For WTeSe (single layer), I searched for the biaxial strain in its plane that sets its mean nearest-neighbour distance to 2.6172 Å, within 0.0005 Å, using PET-OMat-S in UPET 0.3.1. The settings available to me were limited to -0.5, 0, +0.5 and +1 %.

I started at 0 % and got 2.6207 Å. So far the value was too high. It is well established that stretching a crystal usually moves its atoms apart, so the next setting to try was -0.5 %, and it gave 2.6173 Å. That result lies within the tolerance, so two runs were all it took.